## Finding a chosen surface energy among films that contain magnesium

Target: a surface energy of 0.71 J/m², within 0.08 J/m², for one of 13 films that contain magnesium. Calculations are done one at a time with r2SCAN in VASP 6.6.1.

From previous calculations, the mean nearest-neighbour distance of each candidate is listed below.

```
candidate         crystal structure    film  mean nearest-neighbour distance (Å)
LiMgAs(110)            half-Heusler  11.0 Å                                 2.62
MgZnCdO3(100)                P2_1/m  16.4 Å                                 2.10
MgS2(11-20)                    R-3m   7.9 Å                                 2.23
MgSiN2(010)                  Pna2_1   9.7 Å                                 1.79
MgSe(001)                 rock salt   5.4 Å                                 2.63
Mg2SeS(100)                    Pmmn   5.6 Å                                 2.56
MgIr2Si(110)                Heusler   8.4 Å                                 2.53
Mg2Cd3Te5(11-20)                R3m   9.2 Å                                 2.77
MgZn2O3(010)                   Imm2  14.5 Å                                 1.94
MgHg2Te2S(11-20)               P3m1   4.5 Å                                 2.58
MgAlB4(100)                    Immm   6.1 Å                                 1.89
MgPb3S4(10-10)                 R-3m   3.5 Å                                 2.56
YMgTl(10-10)                  P-62m  12.9 Å                                 3.01
```

For films that contain magnesium, earlier results link a larger mean nearest-neighbour distance with a lower surface energy in most cases. Candidates are picked with this in mind. Starting with MgAlB4(100), the surface energy comes out at 2.65 J/m². The result is above target. Next comes Mg2Cd3Te5(11-20), whose mean nearest-neighbour distance is larger at 2.77 Å, and it gives 0.31 J/m². The last two results, joined by a straight line, point to a mean nearest-neighbour distance of about 2.62 Å. Taking LiMgAs(110), at 2.62 Å, gives 0.76 J/m². It meets the target of 0.71 J/m². This is the crystal sought.